The aim is to find, among 12 crystals that contain chlorine, one whose effective hole mass is 2.028 mₑ within 0.080 mₑ. Candidates are done one at a time, with PBE in VASP. For each candidate, the minimum direct gap is already known from earlier calculations. The values follow.

\begin{tabular}{lrr}
\hline
candidate & structure & minimum direct gap (eV) \\
\hline
CsSnBr2Cl & P4/mmm & 0.68 \\
K2SnPbICl5 & Pmmm & 1.09 \\
Pb2BrClF2 & P4mm & 3.02 \\
CsLiPb2Cl6 & P4/mmm & 2.26 \\
Na3I2Cl & P-3m1 & 3.29 \\
Cs2Pb2Br3Cl3 & P-4m2 & 1.97 \\
RbZn2BCl2O3 & R32 & 4.15 \\
LiCuCl2 & R-3m & 1.97 \\
Cs2Ge2I3Cl3 & P-4m2 & 0.77 \\
PbClF & P6\_3/mmc & 3.62 \\
Ag6TeSCl2 & C2 & 0.50 \\
Li2HCl & P4/mbm & 3.09 \\
\hline
\end{tabular}

Earlier results on crystals that contain chlorine give a trend. Where the minimum direct gap is larger, the effective hole mass is mostly larger. The choice of candidate follows it.

The search starts with Pb2BrClF2, whose effective hole mass is 1.338 mₑ. The result lies below the target. Next is RbZn2BCl2O3, with a larger minimum direct gap of 4.15 eV. It gives 2.015 mₑ. This is the crystal sought. The search took two runs.